Which of 14 crystals that contain aluminium has a minimum direct gap of 0.6 eV, to within 0.1 eV? The minimum direct gap is calculated with r2SCAN in GPAW 26.7.0, one candidate at a time. The structures had been relaxed beforehand with PBE. Below are the candidates and their already known mean atomic mass.

```
candidate	mean atomic mass (u)
AlGaIn2O6 (P-6m2)	42
AlGaCu2S4 (I-4)	44
Al2SeS (Pmn2_1)	41
AlGa3As2P2 (Cm)	56
AlIn4Sb5 (I-4)	110
AlGaInN3 (P3m1)	42
AlInO3 (R32)	38
AlGaSbAs (Pmm2)	73
AlGa5N6 (Cm)	38
AlIn3O6 (R3)	47
GaAlN2 (P-4m2)	31
AlGa2N3 (P-3m1)	35
YAl3O6 (C2/m)	27
Al7As6P (Imm2)	48
```

In earlier results for crystals that contain aluminium, the minimum direct gap was mostly smaller where the mean atomic mass was higher. This rule, limited to crystals that contain aluminium, informs the selection. For AlGaInN3, the first candidate, the minimum direct gap is 1.1 eV. Above the target, so the search moves to a higher mean atomic mass. Al7As6P, with 48 u, gives 1.8 eV. For Al7As6P, the result moved away from the target rather than towards it. Mean atomic mass is therefore not the whole story. The search continues. Since the value is too high, AlGaSbAs is chosen for its higher mean atomic mass of 73 u. Its result is 0.6 eV. This is the crystal that was looked for, so the search ends here.